We want a crystal with a minimum direct gap of 3.13 eV, to within 0.10 eV, from a list of 11 crystals of four elements. The calculations, with PBE in VASP, go one candidate at a time.

Earlier calculations already provide the formation energy of each candidate, as listed below.

```
candidate,structure,formation energy (eV/atom)
Ba2SrZr3O9,Cmmm,-3.287
K2Cd2I3Cl3,P-4m2,-1.187
LuScTa2O8,Imm2,-3.212
CaTi2PbO6,I4mm,-2.728
MgSi2SnO7,C2,-2.480
Mg3Pb3Se4S2,P4mm,-0.826
Al4InAs2P3,R3m,-0.483
Zr2HfPb3O9,P4/mmm,-2.492
HfAg2WS6,R3,-0.502
KAs4ClO6,P6/mmm,-1.350
Lu4NbInO10,Cc,-3.069
```

The choice of candidates is guided by what earlier results show for crystals of four elements: a higher formation energy usually comes with a smaller minimum direct gap.

The first candidate is HfAg2WS6, whose minimum direct gap comes out at 0.59 eV. Since the value falls short, the search moves to Lu4NbInO10, whose formation energy of −3.069 eV/atom is lower. It gives 3.11 eV. This is close enough to the target of 3.13 eV, so this crystal is the one the search was looking for, found after two runs.